## Target lattice parameter a for BaZrO3 (cubic perovskite): search over pressure

Calculations with PBE in VASP are used to determine the pressure at which the lattice parameter a of BaZrO3 (cubic perovskite) equals 4.185 Å, within 0.005 Å. Runs can be performed at 0, 3, 6 and 12 GPa, and at no other setting.

A first calculation at 12 GPa gives 4.140 Å. It is known that pressure usually shortens the lattice parameters. As the value was too low, the search moved to 6 GPa, and the result was 4.184 Å. The result agrees with the target of 4.185 Å within the tolerance, so no further runs were made.